Which of 11 crystals that contain nitrogen has a density of 5.33 g/cm³, within 0.10 g/cm³? The density is calculated with PET-MAD-S 1.6 in UPET, one candidate at a time. The candidates and their known mean atomic masses are:

| candidate | mean atomic mass (u) |
|---|---|
| AlIn2As2N (P3m1) | 70 |
| Hf2Si3PbN8 (C2) | 54 |
| YScBN3 (C2/m) | 31 |
| Al4AsN3 (Cm) | 28 |
| In2PN (P3m1) | 69 |
| TiNbN2 (P4/nmm) | 42 |
| CaZn2N2 (P-3m1) | 40 |
| Al2AsN (P4/mmm) | 36 |
| CsLaCdN2 (Cmc2_1) | 82 |
| MgCuNCl (I-4m2) | 34 |
| SrHfN2 (R-3m) | 74 |

The choice among crystals that contain nitrogen is guided by earlier results. Within crystals that contain nitrogen, a higher mean atomic mass mostly comes with a higher density. First, TiNbN2 is calculated: 6.88 g/cm³. The result exceeds the target. Al4AsN3, whose mean atomic mass is lower at 28 u, follows and gives 3.59 g/cm³. Too low, so the search moves to a higher mean atomic mass. CaZn2N2, with 40 u, gives 5.37 g/cm³. This crystal meets the target of 5.33 g/cm³, so the search stops here.